The question here is at which share of Se replaced by S the density of ZnSe (zinc blende) comes to 5.08 g/cm³, to within 0.06 g/cm³. Calculations with PBEsol in GPAW are used to find it. Only the following settings can be computed: 0, 25, 50, 75 and 100 %.

We begin at 75 %, which gives 4.55 g/cm³.

The value is below the target. With only one run we cannot yet tell the direction, so we try 100 % next, which gives 4.22 g/cm³.

A straight line through the last two runs reaches the target at about 35 %. The nearest setting available is 25 %, which gives 5.12 g/cm³.

This is within the tolerance, so the search ends here.